Which of 16 crystals of space group Pmmm has a transverse speed of sound of 2.97 km/s, within 0.08 km/s? Candidates are calculated one after another with MACE-MPA-0, run in MACE 0.3.16. Values of mean nearest-neighbour distance from earlier calculations are given for each candidate in the table below.

```
candidate       mean nearest-neighbour distance (Å)
GeSnO4                                         1.97
TiAlCoCu                                       2.52
FeCoNiPd                                       2.58
Fe6Co5Ni                                       2.47
Al6Cu5Rh                                       2.58
TiTaNb2O8                                      2.02
HfTi2NbO8                                      2.02
CoPd3Si8                                       2.40
Hf4TiSiGeSnO16                                 1.94
MnCoNiPt                                       2.63
Fe2Ni2PdPt3                                    2.66
CoCu2Ag                                        2.56
NbCoAgRh                                       2.70
MnCo3Pd2Pt2                                    2.61
ZrTaSi2                                        2.66
Zr2TiNbO8                                      2.06
```

Earlier results for crystals of space group Pmmm show that those with a larger mean nearest-neighbour distance mostly have a lower transverse speed of sound. This was used to guide the choice. Fe2Ni2PdPt3 is calculated first. Its transverse speed of sound comes out as 2.51 km/s. Since the last value falls short of the target, a candidate with a smaller mean nearest-neighbour distance is chosen. Fe6Co5Ni (2.47 Å) gives 3.43 km/s. The last two results, joined by a straight line, point to a mean nearest-neighbour distance of about 2.56 Å. Nearest among those left is CoCu2Ag (2.56 Å), which gives 1.85 km/s. A straight line through the last two points meets the target at a mean nearest-neighbour distance of about 2.50 Å. TiAlCoCu is taken as nearest, at 2.52 Å, and gives 3.00 km/s. This crystal is the one sought, and the search ends.